## Biaxial strain in the (0001) plane required for a specified mean nearest-neighbour distance in GeTe (R3m)

Objective: find the biaxial strain in the (0001) plane at which the mean nearest-neighbour distance of GeTe (R3m) reaches 2.8005 Å, within 0.0020 Å. Method: r2SCAN calculations in GPAW. Only the settings -0.75, 0, +0.75 and +1.5 % can be run.

At 0 %, the first result is 2.8112 Å. Stretching a crystal usually moves its atoms apart. With the value too high, this points to -0.75 % as the next setting. Result: 2.8004 Å. The result meets the target of 2.8005 Å within tolerance. The search ends after two runs. Interpolated between runs, the value would be exactly 2.8005 Å at roughly -0.743 %.